Take MgTe (wurtzite). We change its thickness of a film with (10-10) faces until the band gap is 3.031 eV, within 0.010 eV. The calculations are r2SCAN, done in VASP. The structures were relaxed beforehand. That was done with PBE. The catch is that runs exist for 4, 8, 12 and 16 Å and for nothing in between.

The first run is at 4 Å. It gives 3.433 eV. With the extreme setting yielding an excessive value in the first run, the remaining candidates all lie on a single side. The subsequent calculation at 12 Å returns 3.003 eV. The runs at 4 Å and 12 Å enclose the target. So 8 Å, lying between them, comes next. It gives 3.038 eV. This meets the target 3.031 eV within the tolerance. No more runs are needed.